Mean nearest-neighbour distance of HfTeSe (single layer) as a function of biaxial strain in its plane

We want the biaxial strain in its plane at which HfTeSe (single layer) has a mean nearest-neighbour distance of 2.7497 Å, with a tolerance of 0.0010 Å. Each run is a PET-OMat-S calculation in UPET. Only the following settings can be used in a run: -1, 0, +1 and +2 %.

We start at 0 %. The result is 2.7562 Å. The next run uses -1 % and gives 2.7494 Å. This choice follows from two facts: the value so far is too high, and stretching a crystal usually moves its atoms apart. The value is close enough to the target of 2.7497 Å, so no further run is needed. Interpolated between the runs, the setting that gives exactly 2.7497 Å is about -0.96 %.